Adjusting the thickness of a film with (11-20) faces to set the work function of Nb3CN2 (P-6m2)

Using r2SCAN+D3(BJ) in the unnamed code, we look for the thickness of a film with (11-20) faces that gives Nb3CN2 (P-6m2) a work function of 4.064 eV, within 0.010 eV. The crystal structures had been relaxed beforehand with another method, PBE. Calculations are available only at the following settings: 4.5, 6, 7.5 and 9 Å.

At 9 Å, the starting point, the result is 4.113 eV. The first run used a setting at one end of the available range, and its value came out too high. Only the settings on one side of it therefore remain, and the next is 7.5 Å, which gives 4.106 eV.

We moved the right way, though not far enough, and so continue to 6 Å, which yields 4.066 eV. With this result inside the tolerance, the search is complete. It took three runs.